### Screening crystals of four elements by volume per atom

The goal is a volume per atom of 13.3 Å³, within 0.7 Å³. There are 13 crystals of four elements to choose from, and each is calculated with WC in SIESTA only when needed. Each candidate's mean atomic mass is given below. It does not need to be calculated:

```
candidate           mean atomic mass (u)
ZrHfPb2O6 (P4/mmm)                    78
Na2TaNbO6 (R-3)                       42
ScInCu2O4 (P-3m1)                     44
Zr2Nb2RuN5 (R3m)                      54
MgZn2SeS2 (I-4m2)                     50
BaNb2PbO6 (P4/mmm)                    63
GaIn3As3N (Pmm2)                      82
In2AgAsSe2 (I-4m2)                    95
AlGa2InO6 (R3)                        38
In6Sb4AsP (P3m1)                     107
Y2AlInN4 (P3m1)                       47
Li2NbBiO6 (R-3)                       41
HfTiCN (P3m1)                         63
```

For crystals of four elements, the mean atomic mass and the volume per atom mostly rise together in earlier results, with a higher mean atomic mass going with a larger volume per atom. The choice below follows this.

We start with AlGa2InO6. Its volume per atom comes out as 10.2 Å³.

Since the result is too low, we pick a crystal with a higher mean atomic mass, namely Y2AlInN4 (47 u), and get 15.6 Å³.

Too high. A lower mean atomic mass is needed, so Li2NbBiO6 (41 u) is next, giving 11.6 Å³.

Drawing a straight line through the last two results gives a mean atomic mass of about 44 u. The closest remaining candidate is ScInCu2O4, at 44 u, which gives 13.2 Å³.

This crystal matches the target of 13.3 Å³ within the tolerance, so it is the one we were looking for.